For Ga2TeSe (P-6m2), what strain along [1-100] under uniaxial stress gives a minimum direct gap of 0.867 eV within 0.010 eV? Calculations with HSE06@PBE, done in GPAW, will tell us. Before these calculations, the structures had been relaxed with another method, PBE+D3(BJ). Only a fixed set of settings is available for the runs, namely -3, -2, -1 and 0 %.

To start, we try 0 %, which gives 0.681 eV. We started at the edge of the range of settings. That result was too low, which left only the settings on one side as candidates. Of these, -1 % came next, with a result of 0.773 eV. A linear estimate from the last two runs puts the target at roughly -2.0 %. The nearest setting available is -2 %, and the run there yields 0.860 eV. This meets the target within the tolerance, and the search stops here. All together, three runs were made.